## Screening crystals of space group C2/m that contain germanium for a set value of maximum zone-centre phonon frequency without LO shift

The goal is a crystal with a maximum zone-centre phonon frequency without LO shift of 479.7 cm⁻¹, within 30.0 cm⁻¹, from among 10 crystals of space group C2/m that contain germanium. Each candidate is computed separately using PET-MAD-S 1.6 in UPET. Earlier calculations provide the following mean nearest-neighbour distance for the candidates.

\begin{tabular}{lr}
\hline
candidate & mean nearest-neighbour distance (Å) \\
\hline
VWGe4 & 2.657 \\
Ge3SnTe4 & 2.971 \\
Ge3SnS4 & 2.604 \\
Ge6Te2SeS3 & 2.646 \\
Ge3SnSe4 & 2.764 \\
SiGePb2O8 & 1.877 \\
Si2Ge & 2.367 \\
Ge6TeSe5 & 2.646 \\
W2SiGeO8 & 1.836 \\
WGe2O5 & 1.864 \\
\hline
\end{tabular}

Previous results for crystals of space group C2/m that contain germanium relate the two properties. Those with a larger mean nearest-neighbour distance mostly have a lower maximum zone-centre phonon frequency without LO shift, and this directs the choice.

1. For the first candidate, WGe2O5, the calculated maximum zone-centre phonon frequency without LO shift is 957.0 cm⁻¹.
2. A value above the target calls for a larger mean nearest-neighbour distance. The choice is Si2Ge, whose mean nearest-neighbour distance is 2.367 Å, and its result is 497.5 cm⁻¹.

The target was 479.7 cm⁻¹. This crystal meets it within the tolerance, so the search stops here.